Finding the pressure that gives BaZnF4 (R-3m) a chosen minimum direct gap

The aim is to find the pressure at which BaZnF4 (R-3m) has a minimum direct gap of 5.014 eV, within 0.040 eV. The runs were made with PBEsol in GPAW. For this question the available settings are 0, 5, 10 and 15 GPa. No other values can be computed.

At 0 GPa, the first run yields 4.379 eV.

The first run used a setting at one end of the available range, and its result was too low. Only settings on one side of it remain, so the next run uses 5 GPa, which gives 4.726 eV.

The last two results, joined by a straight line, reach the target at about 9.1 GPa. A run at 10 GPa, the nearest setting, gives 4.996 eV.

The result lies within the tolerance, and the search stops here.

The following table records each of these runs in sequence, from the first to the last.

| pressure (GPa) | minimum direct gap (eV) |
|---|---|
| 0 | 4.379 |
| 5 | 4.726 |
| 10 | 4.996 |